The search looks among 13 crystals that contain nitrogen for one with an effective hole mass of 1.4 mₑ, to within 0.1 mₑ. Candidates are calculated one after the other with PBE in GPAW 26.7.0.

The table below lists the band gap of every candidate, taken from earlier calculations.

| candidate | structure | band gap (eV) |
|---|---|---|
| Si2GeN4 | R3m | 2.5 |
| CaMgNF | I-4m2 | 0.8 |
| Hf5GeN8 | R-3m | 0.6 |
| YScAlN3 | P3m1 | 0.4 |
| Y3Sc2InN6 | P3m1 | 0.5 |
| Hf2GeN4 | Imma | 0.9 |
| ZrTi5N4O6 | Cm | 1.7 |
| MgSiN2 | Pna2_1 | 4.0 |
| Sc2AlInN4 | Cm | 1.3 |
| Al4InBN6 | P3m1 | 1.3 |
| ScIn2N3 | P-3m1 | 1.1 |
| Si2Ge3SnN8 | R-3m | 1.3 |
| La4S3N2 | Pnnm | 1.2 |

Among crystals that contain nitrogen, a larger band gap has mostly gone with a larger effective hole mass in earlier results, and the search uses this as a guide. First, CaMgNF is calculated. Its effective hole mass is 1.0 mₑ. The value falls short of the target. Next is Si2GeN4, which has a larger band gap (2.5 eV), and it gives 0.9 mₑ. Contrary to the rule of thumb, Si2GeN4 took the value further from the target. The band gap is evidently not the only factor, and the search goes on. Since the value is too low, the search turns to a larger band gap, choosing MgSiN2 (4.0 eV). It gives 1.4 mₑ. This crystal is the one that was looked for, so the search ends after three runs.